For AsTe (rock salt), the biaxial strain in the (111) plane is sought that yields a volume per atom of 24.900 Å³, with a tolerance of 0.010 Å³. Answers are obtained from PBEsol calculations carried out with GPAW. The available runs are restricted to settings of -1, -0.5, 0, +0.5 and +1 %.

A first calculation is made at 0 %, giving 24.851 Å³.

The current value is too low. As stretching a crystal usually gives it more volume, the appropriate next setting is +1 %, for which the calculation returned 24.973 Å³.

A linear estimate based on the last two runs places the target near +0.40 %. The closest available setting is +0.5 %, which yields 24.901 Å³.

The result agrees with the target of 24.900 Å³ within the tolerance, which concludes the search.

The runs described above are listed below in the order in which they were carried out.

<table>
<tr><th>strain (%)</th><th>volume per atom (Å³)</th></tr>
<tr><td>0</td><td>24.851</td></tr>
<tr><td>1</td><td>24.973</td></tr>
<tr><td>0.5</td><td>24.901</td></tr>
</table>